Target: a density of 5.20 g/cm³ (within 0.01 g/cm³) for Ba6GeTeN2 (P-6m2). The biaxial strain in the (0001) plane is varied and each setting is calculated with PBE in VASP. Calculations are available only at -1, -0.5, 0, +0.5 and +1 %.

Starting at 0 %, the run gives 5.15 g/cm³. The current result is too low, and stretching a crystal usually lowers its density. The search therefore moves to -0.5 %. This gives 5.20 g/cm³. With this run the target of 5.20 g/cm³ is reached within the tolerance, after two runs in all.